Search among crystals that contain selenium for a given bulk modulus

Target: a bulk modulus of 42.2 GPa, within 0.8 GPa, among 9 crystals that contain selenium. Each candidate is calculated in turn with PBE+D3(BJ) in VASP 6.6.1.

Each candidate's volume per atom, as obtained in earlier calculations, is given in the table.

```json
[
  {"candidate": "ZrHf2Se3S3", "structure": "Cm", "volume per atom (Å³)": 23.0},
  {"candidate": "NbWSe2S2", "structure": "P3m1", "volume per atom (Å³)": 19.2},
  {"candidate": "Ga2TeSe", "structure": "P3m1", "volume per atom (Å³)": 27.1},
  {"candidate": "HfSn3Se6S2", "structure": "P3m1", "volume per atom (Å³)": 24.6},
  {"candidate": "BiAsTeSe2", "structure": "R3m", "volume per atom (Å³)": 26.6},
  {"candidate": "WTeSe", "structure": "P-6m2", "volume per atom (Å³)": 22.0},
  {"candidate": "Sb2TeSeS", "structure": "Pm", "volume per atom (Å³)": 27.3},
  {"candidate": "TiSe2", "structure": "CdI2 type", "volume per atom (Å³)": 20.5},
  {"candidate": "GeSeS", "structure": "P2/m", "volume per atom (Å³)": 20.8}
]
```

For crystals that contain selenium, earlier results show that a larger volume per atom mostly goes with a lower bulk modulus, and the choice of candidates follows this. WTeSe comes first and gives 54.3 GPa. Too high, so we move to a larger volume per atom: BiAsTeSe2, with 26.6 Å³, gives 42.7 GPa. The result meets the target of 42.2 GPa within tolerance, and the search ends with this crystal after two runs.